Band gap target across crystals of space group P4/m

This search looks for a crystal among 10 crystals of space group P4/m whose band gap comes to 2.01 eV, to within 0.10 eV. Each is calculated in turn with PBEsol in Quantum ESPRESSO.

For each candidate, formation energy is already known from earlier calculations:

| candidate | formation energy (eV/atom) |
|---|---|
| HfTi5Si4 | -0.827 |
| HfTi5Ga4 | -0.446 |
| Fe5Co4Pd | 0.008 |
| Cs2BaSnI6 | -1.479 |
| Sr2HfPbO6 | -2.621 |
| Cs2ZnSnI6 | -1.093 |
| Li2WSnO6 | -1.963 |
| Sr2HfTiO6 | -3.355 |
| Sr4ZrHf3O12 | -3.461 |
| Al5CoRh4 | -0.981 |

Guide for the selection: in earlier results for crystals of space group P4/m, formation energies and band gaps mostly move in opposite directions. The first crystal calculated is Sr4ZrHf3O12, with a band gap of 4.03 eV. The result is above target, so Cs2BaSnI6, with a higher formation energy of -1.479 eV/atom, is next. It gives 1.51 eV. Straight-line estimate for formation energy: -1.872 eV/atom. Of the remaining crystals, Li2WSnO6 (-1.963 eV/atom) comes closest. Result 2.21 eV. Search closed without a match. From the results so far and the selection rule, the wanted crystal should have a formation energy between -1.963 eV/atom and -1.479 eV/atom, but none of the untried candidates falls in that range. Closest result: 2.21 eV for Li2WSnO6.